### Effect of biaxial strain in the (0001) plane on the band gap of SiO2 (P3_121), with a target value in view

The aim is to find the biaxial strain in the (0001) plane at which SiO2 (P3_121) has a band gap of 7.71 eV, to within 0.01 eV. I use HSE06@PBE in GPAW. The geometries come from an earlier relaxation with PBEsol. Available settings: -0.5, 0, +0.5 and +1 %. Calculations at other settings are not possible.

I start at 0 % and obtain 7.67 eV. That is too low, and one run does not show which way to go, so I try +0.5 %. It gives 7.64 eV. A linear estimate from the two latest runs gives about -0.67 %. The closest setting I can use is -0.5 %. It gives 7.70 eV. This meets the target within the tolerance, which ends the search after three runs.